Finding a crystal with a set effective hole mass among crystals that contain zinc

The question is which of 12 crystals that contain zinc reaches an effective hole mass of 1.47 mₑ, within 0.10 mₑ. We answer it by calculating one candidate after the other with PBEsol in VASP 6.6.1. We did not relax the structures with the same method: that step had already been done with PBE.

Earlier calculations give the following values of band gap for the candidates.

```
candidate          band gap (eV)
MgZnSi4O10 (Amm2)          3.568
MgZn2Se3 (P3m1)            1.306
Mg3Zn5Te8 (Cm)             1.284
Mg4ZnO5 (R-3m)             3.139
Sc2ZnO4 (spinel)           2.891
Zn3As2O8 (C2/c)            2.212
MgZn2CdO4 (P-42m)          0.720
MgZnCdTe3 (P3m1)           0.885
Sc3Zn2GaO8 (R-3m)          2.756
MgZnSe2 (R3m)              1.429
Zn2Pb2Te3Se (R3m)          0.716
ScZn2Ga3O8 (R-3m)          2.318
```

We let earlier results for crystals that contain zinc guide the choice. In those, a larger band gap mostly came with a larger effective hole mass.

The search opens with MgZn2Se3. Its effective hole mass is 0.32 mₑ. This is too low, so we turn to a crystal with a larger band gap: ScZn2Ga3O8, whose band gap is 2.318 eV. It gives 1.53 mₑ. That is close enough to the target of 1.47 mₑ, so this crystal is our answer.